Calculations with LDA, run in SIESTA 5.4.2, are used to locate the biaxial strain in the (001) plane at which the strain normal to the plane of Ni3Sn2Bi2 (C2/m) comes to 0.89 %, with a tolerance of 0.20 %. Calculations are available at -1.5, -0.75, +0.75 and +1.5 % and at no other settings.

The search opens with a run at −1.5 %, which gives 1.66 %. The value so far is too high. Since a crystal that is stretched in a plane usually gets thinner across it, the next setting is −0.75 %, which gives 0.80 %. This lies within the tolerance of the target, and the search ends after two runs.